We want the pressure at which Mg4HfSiO8 (C2/m) has a lattice parameter b of 5.973 Å. A deviation of up to 0.010 Å is acceptable. The calculations use MACE-MPA-0 in MACE 0.3.16. Only the settings 0, 4, 8, 12 and 16 GPa are open to us.

First run: at 0 GPa, the result is 6.007 Å. At this point the value is too high. A known fact helps here: pressure usually shortens the lattice parameters. It points the search toward 4 GPa. The value for 4 GPa is 5.947 Å. The target of 5.973 Å is bracketed by 0 GPa and 4 GPa. There is no setting between these two. Neither result is within the tolerance. We report 4 GPa as closest, with 5.947 Å. A straight line between the two results hits the target at roughly 2.3 GPa.